There are 11 crystals that contain lead to choose from, and the goal is a band gap of 2.26 eV within 0.20 eV. Candidates are calculated in turn with PBE0@PBE in GPAW 26.7.0. The crystal structures were relaxed with PBE beforehand, and these calculations use those geometries. Every candidate has a known mean atomic mass, shown in the following table.

```
candidate   structure  mean atomic mass (u)
CsPbI3         P4/mbm                144.16
CaPbF4           R-3m                 53.88
Si3Pb2C5           Cm                 55.87
Pb6SeS5          C2/m                123.54
Ba3PbS2O10         Cm                 52.71
ZnHgPb6Se8       P2/m                133.81
Be3PbO4         P-62c                 37.28
HgPb2Se3        P-3m1                141.98
K2SnPbI6       P4/mmm                116.55
Si5PbN8          R-3m                 32.83
HfAl2PbO6         R32                 53.56
```

In earlier results for crystals that contain lead, the mean atomic mass and the band gap mostly move in opposite directions. A higher mean atomic mass therefore points to a smaller band gap, and that guides the choice.

For HgPb2Se3, the first candidate, the result is 1.06 eV. That is too low, so the next pick has a lower mean atomic mass: K2SnPbI6, with 116.55 u. It gives 1.99 eV. Too low. The next candidate is Si3Pb2C5, whose mean atomic mass is lower at 55.87 u, and it gives 2.20 eV. This is close enough to 2.26 eV, and the search ends here after three runs.